For Nb3Al8 (C2/m) we are looking for the share of Nb replaced by Ti that gives a bulk modulus of 118.72 GPa, with a tolerance of 1.00 GPa. The calculations use PET-OMat-S in UPET 0.3.1. The list of possible settings is short: 0, 33.3, 66.7 and 100 %. Nothing outside that list can be run.

The first run is at 0 %, and it gives 125.68 GPa. Starting at the edge of the available settings gave a value above what we want. Nothing lies past that edge, so the search can only continue inward, with 66.7 %. That run gives 110.62 GPa. A straight line through the last two runs reaches the target at about 31 %. The nearest setting we can use is 33.3 %, and it gives 118.37 GPa. This result is close enough to the target of 118.72 GPa, which ends the search.